# Search among crystals of two elements by density

Using VASP and AM05, the density of 12 crystals of two elements is calculated one candidate at a time until a value of 2.72 g/cm³ within 0.50 g/cm³ is found. Known values of mean atomic mass for all candidates are given in the following table.

```
candidate          mean atomic mass (u)
CuAu (P4/mmm)                       130
AlF3 (R-3c)                          21
TaMo2 (CdI2 type)                   124
Nb3W (Fm-3m)                        116
Nb3Al (Pm-3n)                        76
HfO2 (Pca2_1)                        70
CuPt7 (Fm-3m)                       179
Li5Y (P6/mmm)                        21
GaP (wurtzite)                       50
Zn3As2 (Pn-3m)                       69
LiHg (CsCl type)                    104
Zr3N (R-3c)                          72
```

Among crystals of two elements, a higher mean atomic mass has mostly gone with a higher density in earlier results. The choice of candidate is guided by this.

The density of Zn3As2, taken first, comes out as 5.76 g/cm³.

As the last value lies above the target, GaP, with a lower mean atomic mass of 50 u, follows. It yields 4.16 g/cm³.

A lower mean atomic mass is sought because the last value is too high. The candidate AlF3 (21 u) is taken and gives 3.05 g/cm³.

The crystal sought is thereby found, and no further candidates are examined.